Search over 13 crystals that contain selenium for a maximum zone-centre phonon frequency without LO shift of 286.73 cm⁻¹, within 10.00 cm⁻¹. One PBE+D3(BJ) calculation per candidate, run in VASP.

Each candidate's mean nearest-neighbour distance is already known from earlier calculations, as listed below.

```
candidate  structure  mean nearest-neighbour distance (Å)
WMoSe2S2         R3m                               2.4484
Pt4SeS7         P3m1                               2.4005
WSeS             R3m                               2.4522
Hf2TiSe6       P-3m1                               2.6276
HgSe          P3_221                               2.5636
NbAuSe2O7       Cmcm                               1.8371
ZnCdSe2         P3m1                               2.5057
Re2SeS3         P3m1                               2.4147
HfPtSe3S          Pm                               2.4956
ZnSe        wurtzite                               2.4507
BeCdSeS         P3m1                               2.2780
Ti2Te3Se        P3m1                               2.6980
InSe             R3m                               2.6620
```

For crystals that contain selenium, earlier results link mean nearest-neighbour distance and maximum zone-centre phonon frequency without LO shift: where the mean nearest-neighbour distance is larger, the maximum zone-centre phonon frequency without LO shift is mostly lower. This sets the order of the search.

The first candidate is Pt4SeS7. Its maximum zone-centre phonon frequency without LO shift comes out as 351.32 cm⁻¹.

Above target. Next is HfPtSe3S, with a larger mean nearest-neighbour distance of 2.4956 Å: 375.16 cm⁻¹.

The result for HfPtSe3S moved away from the target, against the rule of thumb. Mean nearest-neighbour distance is not all that counts. The search continues. To bring the value down, Hf2TiSe6 is chosen for its larger mean nearest-neighbour distance (2.6276 Å). Result: 280.61 cm⁻¹.

That is within the tolerance around the target of 286.73 cm⁻¹, so this crystal is the answer. The search took three runs.